Finding the biaxial strain in the (001) plane that sets the strain normal to the plane of Ti4C3N (Pm-3m)

For Ti4C3N (Pm-3m), we search for the biaxial strain in the (001) plane that gives a strain normal to the plane of 0.700 % within 0.070 %. The runs use PET-MAD-S 1.6 in UPET. Calculations are available only at -1.6, -0.8, +0.8 and +1.6 %.

At +1.6 %, the result is -0.709 %. The value so far is too low. Since a crystal that is stretched in a plane usually gets thinner across it, the next run uses +0.8 %. It gives -0.374 %.

Drawing a straight line through the last two results points to about -1.76 %. At the nearest setting, -1.6 %, the result is 0.713 %. The target is reached within the tolerance. In total, three runs were made.

Below, the runs appear in the order in which they were carried out.

```
strain (%)	normal strain (%)
1.6	-0.709
0.8	-0.374
-1.6	0.713
```